Which of 11 films that contain oxygen has an electron affinity of 4.894 eV, within 0.100 eV? The electron affinity is calculated with PBE+D3(BJ) in CP2K, one candidate at a time. All calculations used structures previously relaxed with PBEsol.

Earlier calculations give the following values of band gap for the candidates.

| candidate | crystal structure | film | band gap (eV) |
|---|---|---|---|
| Bi2SeO2(101) | I4/mmm | 3.7 Å | 1.57 |
| La2SeO2(11-20) | P-3m1 | 4.0 Å | 2.49 |
| Mg2As2O7(110) | C2/m | 15.3 Å | 3.12 |
| MgZn5O6(100) | C2 | 9.7 Å | 1.53 |
| Ge2SnO6(001) | C2/c | 10.6 Å | 1.12 |
| AlBiO3(11-20) | R-3 | 10.1 Å | 2.49 |
| ZnO(10-10) | wurtzite | 11.2 Å | 0.93 |
| GeO2(100) | rutile | 11.1 Å | 2.06 |
| Mg5Zn3Hg2O10(11-20) | – | 8 Å, Hg at the surface | 1.69 |
| AlGaO3(11-20) | R3c | 7.3 Å | 2.26 |
| Lu2O3(0001) | P-3m1 | 5.7 Å | 3.42 |

For films that contain oxygen, earlier results suggest that a larger band gap usually comes with a smaller electron affinity, so the choice follows that trend.

The first candidate is AlBiO3(11-20). Its electron affinity comes out as 3.407 eV. A candidate with a smaller band gap should bring the value up. The next one is Bi2SeO2(101), whose band gap is 1.57 eV, and it gives 3.488 eV. The value is too low. Moving to a smaller band gap, we calculate ZnO(10-10), whose band gap is 0.93 eV, and obtain 4.909 eV. Its result lies within the tolerance, so this is the crystal that was looked for.